Runs with PBE in the unnamed plane-wave code determine the biaxial strain in the (001) plane at which Al3SbAs2 (I-4m2) has a minimum direct gap of 1.070 eV, within 0.006 eV. Only the settings -2, -1, 0, +1 and +2 % are available for this search.

At 0 %, the first calculation gives 1.091 eV.

That exceeds the target. To learn which way to go, a second run at −2 % follows and returns 1.121 eV.

The last two runs, joined by a straight line, point to about +1.4 %. The search takes +1 %, the nearest available, and obtains 1.068 eV.

This result is close enough to 1.070 eV, and the search ends after three runs.